For HfSi2SnO8 (Imm2), the biaxial strain in the (001) plane is sought at which the minimum direct gap equals 2.812 eV within 0.006 eV. All runs use PBEsol in VASP. The data cover the settings -0.8, 0, +0.8 and +1.6 % and no others.

A first calculation at 0 % returns 2.852 eV. Too high, and with only one point the trend is unknown. A run at +0.8 % gives 2.810 eV. That result meets the target of 2.812 eV within the tolerance, so no further runs are needed. Interpolation between the runs places an exact 2.812 eV at roughly +0.762 %.